We want the biaxial strain in the (0001) plane at which Si4SnC5 (P3m1) has a band gap of 2.11 eV, with a tolerance of 0.01 eV. Each run is a GFN1-xTB calculation in tblite 0.8.0. Only the following settings can be used in a run: -0.8, 0, +0.8 and +1.6 %.

The first run, at 0 %, gives 2.03 eV. The result is too low, and one point does not give a direction. A second run at +0.8 % gives 2.08 eV. A straight line through the last two runs reaches the target at about +1.28 %. The nearest available setting is +1.6 %, and it gives 2.11 eV. This result is within the tolerance, and the search ends after three runs.